# The strain along [010] under uniaxial stress at which LiAuTe (Fddd) reaches a given minimum direct gap

Using PBE in VASP, we look for the strain along [010] under uniaxial stress that gives LiAuTe (Fddd) a minimum direct gap of 1.62 eV, within 0.01 eV. For this question the available settings are -3, -1.5, 0, +1.5 and +3 %, and the answer must be drawn from among them.

The first run, at −1.5 %, gives 1.71 eV. The value is too high. Since one run alone does not show which way to go, we make a second at −3 %, which gives 1.77 eV. The last step went the wrong way, so the next run is made on the other side, at +1.5 %. It gives 1.62 eV. This is close enough to the target, and no further run is needed.